We search 12 crystals of space group P-4m2 for a minimum direct gap of 0.749 eV. The tolerance is 0.080 eV. Candidates are calculated one at a time with PBE in Quantum ESPRESSO 7.5. Before these calculations, all structures had been relaxed with PBEsol.

Each candidate's mean atomic mass is known in advance, as follows:

| candidate | mean atomic mass (u) |
|---|---|
| YTaO4 | 55.6 |
| Zn2SeS | 60.4 |
| ZrSiO4 | 30.6 |
| NbAlO4 | 30.6 |
| Al2Ga2Sb3P | 73.7 |
| NbBiO4 | 61.0 |
| Bi2SeCl2O | 97.3 |
| Zr3HfSe8 | 90.3 |
| Al2SbAs | 62.7 |
| Si3Sn | 50.7 |
| HfTiO4 | 48.4 |
| GaBAs2 | 57.6 |

Earlier results on crystals of space group P-4m2 help here. Where the mean atomic mass is higher, the minimum direct gap is mostly smaller. The next candidate is chosen on this basis. We start with Zr3HfSe8. The result is 0.355 eV. Too low. The next choice is Al2Ga2Sb3P, whose mean atomic mass is lower, at 73.7 u. Its result is 0.688 eV. This is the crystal we were looking for. Its result matches the target, 0.749 eV.